The biaxial strain in the (0001) plane required for the isotopically pure lattice thermal conductivity at 300 K of GeSiC2 (R3m) to reach 201.2 W/(m K), within a tolerance of 4.0 W/(m K), is located by a series of PET-OMAD-S+D3(BJ) runs in UPET. No settings other than 0, +1, +2 and +3 % were available for the calculations.

At 0 %, a value of 261.9 W/(m K) is obtained.

The value from the first run at an extreme setting was found to be too high, which left settings on one side only. +2 % was taken next and gave 202.2 W/(m K). The tolerance is therefore satisfied, and the search was completed after two runs.